A worked example: pressure and the volume per atom of Zr3Al (Cu3Au type)

Here we search for one setting. What pressure brings the volume per atom of Zr3Al (Cu3Au type) to 19.757 Å³? We accept any result within 0.060 Å³. The runs use CP2K 2026.2 with LDA. Runs are possible at 0, 2, 4, 6 and 8 GPa, and at no other setting.

We begin with a run at 4 GPa. It returns 19.064 Å³.

Physics tells us that pressure lowers the volume per atom. The value is too low, so we step to 0 GPa. The result is 19.717 Å³.

This is close enough to the target of 19.757 Å³. We stop here.